The aim was to find the strain along [010] under uniaxial stress at which the volume per atom of Sr2LiGe3 (Pnnm) reached 25.004 Å³, within 0.020 Å³. This was done with MACE-MPA-0 calculations in MACE 0.3.16. Only the settings -3, -2, -1 and 0 % were available for the runs.

At −2 %, the first run gave 25.157 Å³. The value so far was too high. Since stretching a crystal usually gives it more volume, the next run used −3 %, which gave 25.015 Å³. This was within the tolerance, and the search ended there.